This report tracks a search: we vary the share of Sc replaced by Ga for ScN (rock salt) until its mean nearest-neighbour distance reaches 2.2370 Å within 0.0060 Å, calculating with PBE in Quantum ESPRESSO 7.5. At present the workflow accepts just the settings 0, 25, 50, 75 and 100 %.

The first result is 2.1761 Å, at 75 %.

Too low so far. To learn which way to go, we add a run at 100 %, which gives 2.1341 Å.

Drawing a straight line through the last two results, we expect the target at about 39 %. The closest setting we can use is 50 %, which gives 2.2026 Å.

By a linear estimate, the target lies at about 25 %. The run at 25 %, the nearest available setting, gives 2.2349 Å.

That meets the tolerance, and the search for 2.2370 Å ends here.